Which of 11 crystals of space group Pmm2 that contain carbon attains a bulk modulus of 181.5 GPa, within a tolerance of 6.0 GPa? Candidates are calculated in turn, at the PBEsol level in VASP. From earlier work, the formation energy is available for each of the candidates, and is collected in the following table.

```
candidate  formation energy (eV/atom)
VWC2                            -0.16
BAsC2                            0.61
Ta2NbVC4                        -0.59
TaWCN                           -0.76
Si3SnC4                          0.05
TiWC2                           -0.15
Ta2WMoC4                        -0.23
Si3PbC4                          0.26
TaNbC2                          -0.23
BPC2                             0.19
GeSn2C                           0.60
```

In earlier results for crystals of space group Pmm2 that contain carbon, the formation energies and bulk moduli have mostly moved in opposite directions, a higher formation energy usually meaning a lower bulk modulus. The selection follows this pattern. For BPC2, the first crystal calculated, the bulk modulus is 261.0 GPa. The value lies above the target, and GeSn2C, whose formation energy of 0.60 eV/atom is higher, is tried next. The result is 72.9 GPa. The two most recent results, taken as lying on a straight line, indicate a formation energy of approximately 0.36 eV/atom. Si3PbC4, with 0.26 eV/atom, is closest to this and yields 185.3 GPa. This is the crystal that was looked for, and no further candidates need be examined.